## Finding the biaxial strain in the (0001) plane that gives ScGe2SbS5 (P3m1) a set density

VASP calculations with rev-vdW-DF2 guide the search. The target is a density of 4.07 g/cm³ for ScGe2SbS5 (P3m1), within 0.01 g/cm³. We vary the biaxial strain in the (0001) plane. Only a fixed set of settings is available: -2, -1, 0, +1 and +2 %.

The first run, at +1 %, gives 4.03 g/cm³. Physics points the way here: stretching a crystal usually lowers its density. With the value too low, we pick 0 %. The result is 4.08 g/cm³. The result is within the tolerance, so no further run is needed. The runs bracket the target. Interpolation places exactly 4.07 g/cm³ near +0.20 %.